This section seeks the biaxial strain in the (001) plane that brings the density of GaAlN2 (P-4m2) to 4.535 g/cm³ within 0.009 g/cm³, using a series of PBE calculations in Quantum ESPRESSO 7.5. The set of settings at which calculations were possible is limited to -2, -1, 0, +1 and +2 %.

The starting point is 0 %, for which the calculation returns 4.618 g/cm³.

The search has so far produced a value that is too high. As stretching a crystal usually lowers its density, the next run is made at +2 %, which returns 4.538 g/cm³.

The result is therefore within the tolerance, and the search concludes.